### Screening of crystals of space group R-3m for a chosen mean nearest-neighbour distance

Among 10 crystals of space group R-3m, we search for one with a mean nearest-neighbour distance of 2.60 Å within 0.04 Å. Candidates are computed one by one using r2SCAN+rVV10 in VASP. The mean atomic mass of each candidate is already known and listed below.

| candidate | mean atomic mass (u) |
|---|---|
| ZnTe | 96.5 |
| HgAsSe2 | 108.4 |
| ScAlN2 | 25.0 |
| SnSb2Te4 | 124.7 |
| NaScO2 | 25.0 |
| NbSe2 | 83.6 |
| Ni3Pd | 70.6 |
| Ge2Pb3Se5 | 116.2 |
| KHF2 | 19.5 |
| SnPbI4 | 138.9 |

Guided by earlier results for crystals of space group R-3m, in which a higher mean atomic mass mostly accompanies a larger mean nearest-neighbour distance, the search picks candidates accordingly.

We begin with ZnTe, obtaining 2.65 Å.

Next is NbSe2, whose mean atomic mass of 83.6 u is lower. Its result is 2.60 Å.

This crystal is the one sought, and the search ends after two runs.